At which share of Mo replaced by Ta does the lattice parameter a of WMo3N4 (P-6m2) reach 5.6975 Å, to within 0.0100 Å? Calculations with HSE06 in the unnamed plane-wave code answer this. The available settings are 0, 33.3, 66.7 and 100 %, and no others.

The search begins at 100 %, which gives 5.8237 Å. The first run used the setting at one end of the range, and its value was too high. Only settings on one side remain, so 66.7 % is next. It gives 5.7797 Å. A straight line through the last two runs reaches the target at about 4 %. The nearest available setting, 0 %, gives 5.6779 Å. With the target between the results at 0 % and 66.7 %, the run at 33.3 % comes next and gives 5.7280 Å. No setting meets the tolerance. The target of 5.6975 Å lies between the results for 0 % and 33.3 %, which are neighbouring settings, but neither is close enough. The nearer is 0 %, at 5.6779 Å. A straight line between the two results reaches 5.6975 Å at about 13 %.